## Search over biaxial strain in the (0001) plane for a chosen mean nearest-neighbour distance of Si3Ge (R3m)

I want the biaxial strain in the (0001) plane at which Si3Ge (R3m) has a mean nearest-neighbour distance of 2.363 Å, to within 0.003 Å. The runs are PBEsol calculations in CP2K. I can only run the calculations at -3, -1.5, 0, +1.5 and +3 %.

The first setting I try is 0 %. Result: 2.374 Å. Stretching a crystal usually moves its atoms apart. With the current value too high, that points me to -3 %, and the run there gives 2.344 Å. From a straight line through the last two runs the target should lie at about -1.1 %. At -1.5 %, the closest I can use, I get 2.361 Å. Close enough to 2.363 Å. I stop the search after three runs.